How the biaxial strain in the (110) plane controls the volume per atom of ScNbSn4 (I422)

For ScNbSn4 (I422), the volume per atom depends on the biaxial strain in the (110) plane. The aim is a volume per atom of 23.120 Å³, within 0.050 Å³. We calculate it with PBEsol in VASP. Calculations are available only at the following settings: -1.5, -0.75, 0, +0.75 and +1.5 %.

At +1.5 %, the starting point, the value is 23.373 Å³. So far the result is too high. It is known that stretching a crystal usually gives it more volume. The search therefore moves to +0.75 %. The value there is 23.145 Å³. The target of 23.120 Å³ is thus met. The search required two runs.